Fermi velocity of CdTe (rock salt) as a function of biaxial strain in the (110) plane

At which biaxial strain in the (110) plane does the Fermi velocity of CdTe (rock salt) reach 5.36 ×10⁵ m/s, within 0.01 ×10⁵ m/s? Calculations with SCAN in VASP answer this. The settings available for runs are -1.5, -0.75, 0, +0.75 and +1.5 %, and no others.

First run: at 0 %, the value is 5.44 ×10⁵ m/s.

Too high so far. To find the direction, we try -0.75 %. The result is 5.46 ×10⁵ m/s.

The value moved away from the target. So we turn around and run at +1.5 %. The result is 5.32 ×10⁵ m/s.

A linear estimate from the last two runs points to about +0.86 %. We run at +0.75 %, the closest setting available. The result is 5.36 ×10⁵ m/s.

This result meets the target. The search stops after four runs.